This section determines the biaxial strain in the (001) plane for which HfTiO4 (P-42_1m) attains an in-plane stress of 5.6 GPa, to within 0.6 GPa, using PBEsol calculations in VASP. It should be kept in mind that the runs are restricted to the settings -1.6, -0.8, +0.8 and +1.6 %.

The initial run is made at −0.8 % and gives −3.0 GPa.

So far the value is too low. Since more stretching needs more tensile stress, the next setting should lie on the side that corrects this, and +1.6 % was chosen. It gave 5.6 GPa. This is within the tolerance, and the search ends here after two runs.